At which share of Cs replaced by Rb does the longitudinal speed of sound of CsI (CsCl type) reach 2.243 km/s, within 0.006 km/s? We answer this with PBEsol calculations in VASP 6.6.1. Only the settings 0, 33.3, 66.7 and 100 % are available for runs.

A first run at 33.3 % yields 2.257 km/s.
Too high, but one run alone gives no direction. A second run at 0 % gives 2.225 km/s.
No setting reaches the target. 0 % and 33.3 % are neighbouring settings whose results bracket 2.243 km/s, but neither lies within the tolerance. The closer one is 33.3 %, with 2.257 km/s. A straight line between the two results reaches the target at about 19 %.